We want to find, among 11 crystals that contain gold, a crystal with a density of 17.6 g/cm³, allowing 0.3 g/cm³ either way. The density is calculated one candidate after another with HSE06 in the unnamed code. The mean atomic mass is already known for every candidate and is listed in the table below.

| candidate | structure | mean atomic mass (u) |
|---|---|---|
| InAu3 | I4/mmm | 176.4 |
| AlInAu2O4 | R-3m | 75.0 |
| HfAu7Pt | Imm2 | 194.7 |
| Au3Pd | I4/mmm | 174.3 |
| TiAu7Pt | Imm2 | 180.2 |
| InNiAuSn | P3m1 | 122.3 |
| V5Au | Cmmm | 75.3 |
| AgAu | Pmmn | 152.4 |
| ZrAu7Pt | Imm2 | 185.0 |
| InAg2Au | P4/mmm | 131.9 |
| In2AuBiSe2 | I-4m2 | 132.3 |

Earlier results for crystals that contain gold show that those with a higher mean atomic mass mostly have a higher density, and we use this to guide the choice among the candidates.

The search opens with V5Au, whose density is 9.1 g/cm³. Since the result is too low, we choose Au3Pd, whose mean atomic mass of 174.3 u is higher. The calculation gives 17.2 g/cm³. A linear estimate from the last two points places the target at a mean atomic mass of roughly 179.2 u. We therefore take TiAu7Pt (180.2 u), the nearest of those left, and obtain 17.4 g/cm³. With this result the search ends, since the crystal matches the target of 17.6 g/cm³.